### Selecting crystals of space group P3m1 by minimum optical phonon frequency

The minimum optical phonon frequency of 11 crystals of space group P3m1 is calculated one by one with PET-MAD-S 1.6+D3(BJ) in UPET until one comes to 19 cm⁻¹ within 2 cm⁻¹.

Earlier calculations give the mean nearest-neighbour distance of each candidate, listed below.

```
candidate    mean nearest-neighbour distance (Å)
In6As5P                                     2.61
CuBiPCl                                     2.34
Ga6As5P                                     2.42
Al8Te2Se3S3                                 2.45
ZrPbN2                                      2.13
In8Te2Se3S3                                 2.65
GaIn2SbP2                                   2.49
Zn2TeS                                      2.40
Sn3SeS5                                     2.59
GaInP2                                      2.40
Sn4Se3S5                                    2.62
```

Within crystals of space group P3m1, earlier data link a larger mean nearest-neighbour distance with a lower minimum optical phonon frequency in most cases. This guides the choice, and the rule is not applied beyond crystals of space group P3m1.

1. The search begins with CuBiPCl, whose minimum optical phonon frequency comes out at 52 cm⁻¹.
2. This is too high, so a crystal with a larger mean nearest-neighbour distance is next: Sn3SeS5, with 2.59 Å. It gives 24 cm⁻¹.
3. The last two results, joined by a straight line, point to a mean nearest-neighbour distance of about 2.63 Å. Of the remaining crystals, Sn4Se3S5 (2.62 Å) is nearest, with 18 cm⁻¹.

Target reached: Sn4Se3S5 gives 18 cm⁻¹, after three runs in total.